Finding the right share of Mn replaced by Re for a chosen mean nearest-neighbour distance in Mn2Al (I4/mmm)

At which share of Mn replaced by Re does the mean nearest-neighbour distance of Mn2Al (I4/mmm) reach 2.40 Å, within 0.01 Å? Calculations with r2SCAN in the unnamed plane-wave code can answer this. Runs were possible at a fixed set of settings only. These were 0, 25, 50, 75 and 100 %.

The first run is at 25 %. It gives 2.45 Å. That is too high. One run does not show which way to go, so we try 50 %. It gives 2.50 Å. That step went the wrong way. So we try 0 %, on the other side. It gives 2.40 Å. This is close enough to the target of 2.40 Å. The search stops after three runs.